**Finding the pressure that sets the lattice parameter a of MgZnTe2 (R3m)**

The aim is to find the pressure at which MgZnTe2 (R3m) has a lattice parameter a of 4.41 Å within 0.01 Å, using PBEsol calculations in VASP. Runs are available only at 0, 0.5, 1 and 1.5 GPa.

The search starts at 1.5 GPa, where the value is 4.36 Å.
Because pressure usually shortens the lattice parameters, a value that is too low calls for a move toward 1 GPa. That run gives 4.37 Å.
The step helped but did not suffice. At 0.5 GPa, further along, the result is 4.39 Å.
The last two results, joined by a straight line, point to about 0.00 GPa. We run the nearest available setting, 0 GPa, and obtain 4.41 Å.
The result matches the target of 4.41 Å within the tolerance, so the search stops after four runs.